## Searching crystals that contain hafnium for a given Debye temperature

We are looking among 12 crystals that contain hafnium for one with a Debye temperature of 321.1 K, give or take 10.0 K. Each candidate is calculated separately with PET-OMat-S in UPET 0.3.1. For each candidate, the volume per atom is already known from earlier calculations, as listed here.

\begin{tabular}{lrr}
\hline
candidate & structure & volume per atom (Å³) \\
\hline
Hf3Ti3Al6C10 & P-3m1 & 11.396 \\
Hf4TiNbN6 & P3m1 & 11.242 \\
HfWB & P3m1 & 14.835 \\
HfSi2GeSn2N8 & Pm & 14.013 \\
Hf2TiRuN4 & Pmmm & 10.807 \\
HfTaCo4Si4 & Cmmm & 13.056 \\
Hf3Ta5N8 & Pmm2 & 11.052 \\
HfAg3 & Cu3Au type & 19.031 \\
ZrHf2TiC2N2 & P3m1 & 11.743 \\
ScZr2HfN & Cmc2\_1 & 19.029 \\
Hf2NbMo3N6 & P-62m & 10.829 \\
HfZnN2 & I4\_1/amd & 11.599 \\
\hline
\end{tabular}

For crystals that contain hafnium, earlier results point to a pattern: when the volume per atom is larger, the Debye temperature is mostly lower. We choose candidates with that in mind.

1. For Hf3Ta5N8, the first candidate, the Debye temperature is 499.2 K.
2. That is too high, so the next pick has a larger volume per atom: HfSi2GeSn2N8, at 14.013 Å³. It gives 415.6 K.
3. Since that is too high, we choose HfWB, with a larger volume per atom of 14.835 Å³, and obtain 318.1 K.

This is the crystal we were after, found after three runs.